This section describes how I searched for the pressure at which the density of TaB2 (P6/mmm) equals 12.1 g/cm³ within 0.1 g/cm³, with calculations at the PBE level in GPAW. Only 0, 3, 6 and 9 GPa can be used as settings.

A first run at 3 GPa results in 12.3 g/cm³.
I found the value to be too high. As pressure raises the density, the next setting to try was 0 GPa, and it gave 12.1 g/cm³.
This falls within the tolerance, which ends the search after two runs.